**Search over strain along [100] under uniaxial stress for the target volume per atom of TiPtSiGe (Pmn2_1)**

The goal is the strain along [100] under uniaxial stress that brings the volume per atom of TiPtSiGe (Pmn2_1) to 15.663 Å³, with a tolerance of 0.007 Å³. The runs use SCAN in VASP 6.6.1. The search is limited to the settings 0, +1, +2 and +3 %.

At +3 %, the first calculation yields 15.712 Å³. The value so far is too high. Since stretching a crystal usually gives it more volume, the search moves to +1 %, which gives 15.642 Å³. The last two runs, joined by a straight line, point to roughly +1.6 %. At +2 %, the nearest available setting, the result is 15.661 Å³. The target of 15.663 Å³ is met within the tolerance, so no further run is needed.